**Screening of crystals of space group Cmmm for a target formation energy**

Target: a formation energy of -0.4054 eV/atom, within 0.1000 eV/atom, among 11 crystals of space group Cmmm. Each candidate is calculated in turn with r2SCAN in VASP 6.6.1. The candidates, with their known mean atomic mass:

```
candidate  mean atomic mass (u)
AlW7                        164
NaTa2O5                      58
Al4Sb3P                      63
Sc2GaInN4                    41
ZrTiO4                       34
LaNi2Pd3                     96
MnIr                        124
Ba3Cu                       119
V3Ga                         56
ZnSn3O4                      61
NbW                         138
```

Previous results for crystals of space group Cmmm indicate that a higher mean atomic mass mostly comes with a higher formation energy. Candidates were chosen with this in mind.

The first candidate is MnIr, with a formation energy of -0.1371 eV/atom.

To bring the result down, Ba3Cu is calculated next, with a lower mean atomic mass of 119 u. It gives 0.0866 eV/atom.

Against the rule of thumb, Ba3Cu moved the result away from the target. Clearly the mean atomic mass is not the only factor, and the search goes on. To bring the result down, LaNi2Pd3 is calculated next, with a lower mean atomic mass of 96 u. It gives -0.4736 eV/atom.

This crystal is the one sought, and the search ends.